It is to be determined at which biaxial strain in the plane normal to [001] the shortest interatomic distance of GaN (P-6m2) reaches 2.155 Å, within 0.002 Å. This is answered by calculations with PBEsol in the unnamed code. No setting other than -4.89, -3.18, -2.38, 0 and +0.47 % can be used in a run.

The search is started at -2.38 %, where 2.127 Å is found. Because stretching a crystal usually moves its atoms apart and the current value is too low, 0 % is chosen for the next run. It yields 2.155 Å. The target is thereby met within the tolerance, so no further runs are made.